Determination of the strain along [001] under uniaxial stress at which HfNi2Si2 (I4/mmm) attains a target density of states near the Fermi level

For HfNi2Si2 (I4/mmm), the strain along [001] under uniaxial stress giving a density of states near the Fermi level of 0.483 states/eV per atom, with a tolerance of 0.004 states/eV per atom, was searched for. The calculations were carried out at the PBEsol level using VASP 6.6.1. For this search, computations are limited to the settings -2, -1, 0, +1 and +2 %.

The starting point was 0 %, for which 0.516 states/eV per atom was found.

The first value lies above the target. To establish which way to proceed, a second run was carried out at -2 %. The result was 0.481 states/eV per atom. The target of 0.483 states/eV per atom is thus met within the tolerance, and the search is ended after two runs.